Tuning the mean nearest-neighbour distance of W7Mo (P-4m2) by strain along [110] under uniaxial stress

Using UPET 0.3.1 with PET-MAD-S 1.6, we searched for the strain along [110] under uniaxial stress that brought the mean nearest-neighbour distance of W7Mo (P-4m2) to 2.5983 Å, within a tolerance of 0.0009 Å. Only the settings -2, -1, 0, +1 and +2 % were available for the calculations.

We started at -1 % and obtained 2.5921 Å. The value obtained so far was too low. Since stretching a crystal usually moves its atoms apart, the search moved to 0 %, which gave 2.5964 Å. The previous step moved toward the target without reaching it. A run further along, at +2 %, yielded 2.6010 Å. A linear estimate from the last two runs placed the target near +0.8 %. The run at +1 %, the closest available setting, yielded 2.5986 Å. With this value within the tolerance, the search ended.